## Young's modulus screening of crystals of space group P4/mmm

We search 14 crystals of space group P4/mmm for a Young's modulus of 55.47 GPa within 6.00 GPa, running WC in SIESTA 5.4.2 on one candidate after another. The table below lists the volume per atom of each candidate from earlier calculations.

```
candidate,volume per atom (Å³)
ZrHfN2,11.685
TiAl,15.935
LaSn2Pb,27.854
Ba2ZrPbO6,15.325
InCu2Ag,15.253
LiPSe2,18.203
BaCa2PbSe,36.577
BaCa2PbS,33.762
Pb2SeS,27.687
CaFeO2,11.463
Mg4SiGe,21.576
CsPbBr2Cl,39.309
Y2ZnRh,20.481
Mg3BN3,10.902
```

For crystals of space group P4/mmm, earlier results link a larger volume per atom to a lower Young's modulus in most cases, and the search follows this trend.

The search begins with LiPSe2. Its Young's modulus comes out at 101.26 GPa.

That is too high, so the next candidate has a larger volume per atom: Mg4SiGe, at 21.576 Å³. It gives 111.45 GPa.

The value for Mg4SiGe goes the wrong way despite its volume per atom. The rule of thumb has limits, and the search carries on. To bring the value down, we pick a crystal with a larger volume per atom, LaSn2Pb at 27.854 Å³. It gives 72.35 GPa.

To bring the value down, we pick a crystal with a larger volume per atom, BaCa2PbS at 33.762 Å³. It gives 56.63 GPa.

This crystal fits the target of 55.47 GPa, and the search stops here.